# Finding the pressure that gives ThFe2 (cubic Laves) the mean nearest-neighbour distance I want

Which pressure brings the mean nearest-neighbour distance of ThFe2 (cubic Laves) to 2.75 Å, within 0.01 Å, can be answered with r2SCAN+rVV10 calculations in the unnamed code, and that is what was done here. The calculations can only be done at 0, 3, 6, 9 and 12 GPa, not at values in between.

The first run, at 0 GPa, gives 2.78 Å.

At this point the result is too high. We know that pressure usually brings the atoms closer together, so the search moves to 3 GPa, and that run gives 2.75 Å. That falls within the tolerance, so no further runs are needed.